### Setting the transverse strain of Sb4Te3S3 (C2/m) by strain along [001] under uniaxial stress

The aim is to find the strain along [001] under uniaxial stress at which Sb4Te3S3 (C2/m) has a transverse strain of 0.332 % to within 0.030 %, using PET-OMAD-S in UPET. The settings open to us are limited to -1.6, -0.8, +0.8 and +1.6 %.

At +0.8 % the result is −0.183 %. The value so far is too low. Since a crystal that is stretched in one direction usually shrinks across it, the next run uses −0.8 %, which gives 0.146 %. A straight line through the last two runs reaches the target at about −1.70 %. The nearest available setting is −1.6 %, which gives 0.342 %. That meets the tolerance, and the search finishes after three runs.